At which biaxial strain in the (100) plane does the in-plane stress of SrH4O3 (Pmc2_1) come to −0.6 GPa, within 0.1 GPa? Calculations with PBE+D3(BJ) in VASP 6.6.1 answer this. The set of permitted settings is -1.6, -0.8, +0.8 and +1.6 %. Runs outside this set are not possible.

Run 1 at −1.6 %: −1.3 GPa.

Value so far: too low. Known behaviour: more stretching needs more tensile stress. Next setting: −0.8 %, result −0.7 GPa. The result meets the target of −0.6 GPa within tolerance. The search ends after two runs.